**Adjusting biaxial strain in the (0001) plane to reach a target strain normal to the plane in HfSnSe2S2 (P3m1)**

Goal: find the biaxial strain in the (0001) plane at which the strain normal to the plane of HfSnSe2S2 (P3m1) equals 1.71 % to within 0.20 %. Method: r2SCAN+rVV10 calculations in VASP. Only the following settings can be used in a run: -3, -1.5, +1.5 and +3 %.

At +3 %, the first run gives -1.96 %.

At this point the result is too low. It is known that a crystal that is stretched in a plane usually gets thinner across it. Applying this, the next setting is -1.5 %, and the run gives 0.90 %.

A linear estimate from the last two runs puts the target near -2.8 %. We use the closest available setting, -3 %. It gives 1.73 %.

The run at -3 % gives 1.73 % and meets the target. In total, three runs were made.